**Choosing the share of Zr replaced by In for a wanted density of ZrN (rock salt)**

Target: a density of 7.627 g/cm³ for ZrN (rock salt), within 0.060 g/cm³. The share of Zr replaced by In is varied in PBEsol runs with Quantum ESPRESSO 7.5. We can run at 0, 25, 50, 75 and 100 % only.

Starting at 100 % gives 8.563 g/cm³.

Because the first run already sits at the end of the available range and its result is too high, the search continues on the one remaining side with 50 %, which yields 7.815 g/cm³.

Right direction, not far enough. Next is 25 %, which gives 7.616 g/cm³.

This is within tolerance of the target, so the search ends.